Which of 12 crystals of two elements has a minimum direct gap of 4.279 eV, within 0.200 eV? The minimum direct gap is calculated with PBE in VASP, one candidate at a time. Structures were relaxed beforehand with LDA. The mean atomic mass of each candidate is already known:

\begin{tabular}{lr}
\hline
candidate & mean atomic mass (u) \\
\hline
Ta2O5 (Cmmm) & 63.1 \\
SnC (P6\_3mc) & 65.4 \\
SnO2 (rutile) & 50.2 \\
In2O3 (R-3c) & 55.5 \\
PdAs2 (C2/c) & 85.4 \\
SiO2 (I-42d) & 20.0 \\
RuSi (P2\_13) & 64.6 \\
LiF (rock salt) & 13.0 \\
SiS2 (I-42d) & 30.7 \\
K2Se3 (Cmc2\_1) & 63.0 \\
AlN (zinc blende) & 20.5 \\
GeO2 (P3\_121) & 34.9 \\
\hline
\end{tabular}

Earlier results show a pattern for crystals of two elements. Those with a higher mean atomic mass mostly have a smaller minimum direct gap, which guides the next pick.

1. For SiO2, the first candidate, the result is 5.994 eV.
2. The result exceeds the target, so the search moves to a higher mean atomic mass: SiS2 (30.7 u) yields 2.916 eV.
3. A linear estimate gives a mean atomic mass of about 26.0 u. The closest remaining candidate is AlN, at 20.5 u, with 4.354 eV.

With this result the search is complete: this crystal meets 4.279 eV.